## Reaching a target lattice parameter c in InN (wurtzite) by varying the share of In replaced by Al

Goal: a lattice parameter c of 5.714 Å for InN (wurtzite), within 0.040 Å, by choosing the share of In replaced by Al. Method: r2SCAN, run in VASP. Only the settings 0, 25, 50, 87.5 and 100 % are open to us.

The search starts at 87.5 %, which gives 5.078 Å. The value lies below the target. One point does not fix the direction. So we try 25 % next, which gives 5.558 Å. A straight line through the last two runs reaches the target at about 5 %. The nearest available setting is 0 %. It gives 5.727 Å. This meets the target within the tolerance. The search took three runs.